Screening crystals of 5 elements for a target band gap

One candidate at a time, the band gap of 9 crystals of 5 elements is calculated with r2SCAN in the unnamed plane-wave code until one comes to 0.58 eV within 0.10 eV.

The table sets out the formation energy of every candidate, as known from earlier calculations.

```
candidate        structure  formation energy (eV/atom)
MgAg2GeSe2S2          Fmm2                       -0.59
CdCuAgSiTe4            I-4                       -0.23
SrZrTiPbO6             I-4                       -3.06
Fe2TeSO8F2              C2                       -1.50
SiGeSnCO8             Imm2                       -1.67
In4Ni5Cu2Ag2Pd3         Cm                       -0.12
GaCd2AgSe3S             Cm                       -0.67
AlInCu2SeS3             P1                       -0.77
TaNbVWO8              Imm2                       -2.59
```

The choice is guided by earlier results for crystals of 5 elements: where the formation energy is higher, the band gap is mostly smaller.

Starting with In4Ni5Cu2Ag2Pd3, the calculated band gap is 0.00 eV. The last result is too low, so a crystal with a lower formation energy comes next: GaCd2AgSe3S, at -0.67 eV/atom. It gives 1.02 eV. The straight line through the two latest results meets the target at a formation energy near -0.43 eV/atom. The next candidate, MgAg2GeSe2S2 (-0.59 eV/atom), returns 0.83 eV. That is too high. The next candidate has a higher formation energy: CdCuAgSiTe4 (-0.23 eV/atom), which gives 0.62 eV. The result for CdCuAgSiTe4, 0.62 eV, meets the target of 0.58 eV.